### Mean nearest-neighbour distance of HgZnTe2 (I-42d) as a function of thickness of a film with (110) faces

For HgZnTe2 (I-42d), the thickness of a film with (110) faces that gives a mean nearest-neighbour distance of 2.644 Å within 0.001 Å is determined with r2SCAN, using the unnamed code. Runs are possible only at the following settings: 6.7, 8.9, 11.1 and 13.4 Å.

A value of 2.654 Å results from the initial run at 8.9 Å.

This is too high, and one run does not show which way to go, so a second run is made at 6.7 Å. It gives 2.644 Å.

With this, 2.644 Å is reached within the tolerance, and no further setting is tried.